## Crystals that contain phosphorus with a target minimum direct gap: a computational search

Among 9 crystals that contain phosphorus, we seek one with a minimum direct gap of 3.06 eV within 0.10 eV. The minimum direct gap is calculated for one candidate at a time with PBEsol in VASP. Previously calculated values of the volume per atom are available for all candidates and are reported in the table that follows.

```
candidate	structure	volume per atom (Å³)
Ga2B3P5	Imm2	14.550
MgSiP2	Pna2_1	20.837
Ga3AsP2	Cc	20.888
AlIn4P5	R3m	24.352
Rb2Zr2Au2PN3	Fmm2	24.945
Al2InSbP2	Imm2	24.487
MgCd2AsP	P3m1	20.939
GaPN2O	Cm	11.836
AlInP2	R3m	22.805
```

For crystals that contain phosphorus, prior data suggest that the volume per atom and the minimum direct gap move in opposite directions: a larger volume per atom mostly coincides with a smaller minimum direct gap. This relation is used to guide the search.

1. We begin with Rb2Zr2Au2PN3, for which the minimum direct gap comes out as 0.56 eV.
2. With the result too low, Ga2B3P5 is selected for its smaller volume per atom (14.550 Å³). Its calculated value is 0.60 eV.
3. This result is too low, so a crystal with a smaller volume per atom is chosen next: GaPN2O, with a volume per atom of 11.836 Å³. It gives 3.80 eV.

The search thus closes without a result. Within the framework of the guiding rule, the results indicate that the wanted crystal should have a volume per atom from 11.836 Å³ to 14.550 Å³, a range that contains none of the untried candidates. The closest result, obtained for GaPN2O, was 3.80 eV.